# Matching a target ionisation energy in SiP (single layer) by varying the share of P replaced by As

The ionisation energy of SiP (single layer) is to be brought to 5.76 eV, within 0.02 eV. The required share of P replaced by As is found by runs with LDA, done in Quantum ESPRESSO. A separate method, PBEsol, was used earlier to relax the structures. Available settings: 0, 33.3, 66.7 and 100 %. No other settings can be run.

First, 0 % is tried. It gives 5.92 eV. Too high a value was returned by the first run. That run had been made at an extreme setting. For this reason the remaining candidates all lie on one side, and 66.7 % is taken next. The result is 5.57 eV. A straight line through the last two runs reaches the target at about 30 %. The nearest available setting is 33.3 %. It gives 5.76 eV. The result is close enough to 5.76 eV, and the search is complete.

The runs are collected in the table below. They are given in the order in which they were carried out.

```
share replaced (%),ionisation energy (eV)
0,5.92
66.7,5.57
33.3,5.76
```